# Search among crystals of space group P2/m for a wanted band gap

We searched 8 crystals of space group P2/m for one with a band gap of 5.65 eV, within 0.02 eV, calculating the band gap of each candidate in turn with G0W0@PBE in VASP 6.6.1. The calculations started from crystal structures that had been relaxed with PBE+D3(BJ).

The table below gives the mean atomic mass of every candidate, which was known beforehand.

```
candidate	mean atomic mass (u)
HfPtS4	84
BiSbTeSe2	123
ZrPtS4	69
ZrHf2TiS8	63
TiPtS4	62
ZrPtSe2S2	85
ZnCdCl4	53
Hf2PtSnS8	77
```

Among crystals of space group P2/m, earlier results indicated that the band gap was mostly smaller where the mean atomic mass was higher. The search was guided by this.

BiSbTeSe2 was taken first, and its band gap came out at 0.52 eV.

Since the value was too low, the next candidate had a lower mean atomic mass. This was TiPtS4, with a mean atomic mass of 62 u, and it gave 1.01 eV.

Because the last result was too low, ZnCdCl4, with a lower mean atomic mass of 53 u, was calculated next and gave 5.65 eV.

This was the crystal in question, found after three runs.